Which of 13 crystals of three elements has a maximum zone-centre phonon frequency without LO shift of 127.44 cm⁻¹, within 20.00 cm⁻¹? The maximum zone-centre phonon frequency without LO shift is calculated with PBE in VASP, one candidate at a time.

Earlier calculations give the volume per atom of each candidate:

| candidate | volume per atom (Å³) |
|---|---|
| TaCo2Ru (P4/mmm) | 12.98 |
| Zn2CoAg (P4/mmm) | 13.97 |
| ZrTiN (Cmmm) | 14.29 |
| K4I3Cl (Pm-3m) | 43.50 |
| InH2F (P4/mmm) | 15.65 |
| Ba2PbO4 (I4/mmm) | 18.50 |
| ZnCd3Se4 (P3m1) | 28.26 |
| NiPdGe2 (Pmm2) | 14.86 |
| HfTiO4 (P-4m2) | 10.69 |
| YSc2N3 (I4/mmm) | 12.70 |
| Ti3NbN4 (Pm-3m) | 9.93 |
| Al2RhMo (P4/mmm) | 14.43 |
| KTlCl2 (P-3m1) | 33.68 |

Among crystals of three elements, a larger volume per atom has mostly gone with a lower maximum zone-centre phonon frequency without LO shift in earlier results. The search uses this as a guide. First, Al2RhMo is calculated. Result: 380.19 cm⁻¹. Too high. A crystal with a larger volume per atom is chosen, Ba2PbO4 (18.50 Å³), and gives 514.27 cm⁻¹. Ba2PbO4 moved the value away from the target. The volume per atom is therefore not the only factor, and the search continues. Since the value is above the target, the search moves to a larger volume per atom. ZnCd3Se4, at 28.26 Å³, yields 208.91 cm⁻¹. A straight line through the last two results puts the target at a volume per atom of about 30.86 Å³. Of the remaining candidates, KTlCl2 comes nearest (33.68 Å³) and gives 148.11 cm⁻¹. This is too high, so the next candidate has a larger volume per atom: K4I3Cl, with 43.50 Å³. It gives 114.18 cm⁻¹. With this result inside the tolerance, the crystal is identified and the search is complete after five runs.